**Minimum direct gap of Zr2HfTiO8 (P-4m2) versus pressure: search for a target value**

The aim is to find the pressure at which the minimum direct gap of Zr2HfTiO8 (P-4m2) reaches 2.401 eV, within 0.005 eV. Calculations with PBE in CP2K are used. The crystal structures were relaxed beforehand with PBEsol. Results can be obtained for 0, 4, 8 and 16 GPa, but not for intermediate or other settings.

Starting at 8 GPa, the result is 2.358 eV. The value is too low. With a single run the direction is unclear, so a second run is made at 16 GPa. It gives 2.402 eV.

The result is within tolerance, which ends the search after two runs. Between the runs, the interpolated setting for exactly 2.401 eV is about 15.82 GPa.